### ScAlO3 (R3c): tuning the maximum zone-centre phonon frequency without LO shift through the biaxial strain in the (0001) plane

We seek the biaxial strain in the (0001) plane at which ScAlO3 (R3c) has a maximum zone-centre phonon frequency without LO shift of 809 cm⁻¹. A deviation of 3 cm⁻¹ is accepted. The maximum zone-centre phonon frequency without LO shift is calculated with rigid-ion Morse, using LAMMPS. The choice of setting is limited. A run can be made at -1.5, 0, +1.5 and +3 % only.

The first setting is 0 %. It gives 827 cm⁻¹.

So far the value is too high. To learn which way to go, we calculate at +1.5 % as well. This gives 809 cm⁻¹.

This lies within the tolerance of the target, so the search ends.